A crystal with a transverse speed of sound of 2.25 km/s, within 0.10 km/s, is sought among 16 crystals of space group P4/mmm that contain indium. One candidate at a time is calculated with PET-MAD-S 1.6 in UPET 0.3.1.

The table below gives the mean nearest-neighbour distance of each candidate. All values come from earlier calculations.

```
candidate  mean nearest-neighbour distance (Å)
TiInN2                                   2.220
Ba2VInO6                                 2.128
InAlN2                                   2.194
InPt6Sb                                  2.851
LuAlIn2                                  3.104
AgInTe2                                  2.996
In2CN                                    2.350
Sr2VInO6                                 2.093
Y2Sc5InN8                                2.281
Zr2TiIn                                  3.070
LuIn2Ge                                  2.992
InAuPd2                                  2.833
VInPb2O6                                 2.101
InPt6Bi                                  2.848
InPt6As                                  2.792
ZrInN2                                   2.303
```

The choice of candidates is guided by earlier results for crystals of space group P4/mmm that contain indium. In these, the transverse speed of sound is mostly lower when the mean nearest-neighbour distance is larger. The first calculation, for Y2Sc5InN8, gives 5.06 km/s. This result is too high, so the next candidate should have a larger mean nearest-neighbour distance. It is LuAlIn2, with a mean nearest-neighbour distance of 3.104 Å, and gives 2.07 km/s. A linear estimate gives a mean nearest-neighbour distance of about 3.054 Å. Among the remaining candidates, Zr2TiIn comes closest at 3.070 Å. It gives 2.23 km/s. The result agrees with the target of 2.25 km/s within the tolerance. This crystal is the one looked for.